We seek the biaxial strain in the (0001) plane for which the volume per atom of Ru (hcp) equals 13.12 Å³ within 0.03 Å³. The calculations are done with PBEsol using VASP. Calculations could be carried out at -1, 0, +1 and +2 % and at no other settings.

At +1 %, the calculation yields 13.51 Å³. The value obtained so far is too high. Since stretching a crystal usually gives it more volume, the search moves to 0 %. This run gives 13.32 Å³.

A straight line through the last two runs reaches the target at about -1.1 %. The nearest available setting is -1 %. It gives 13.12 Å³. This value meets the target of 13.12 Å³ within the tolerance. The search is complete.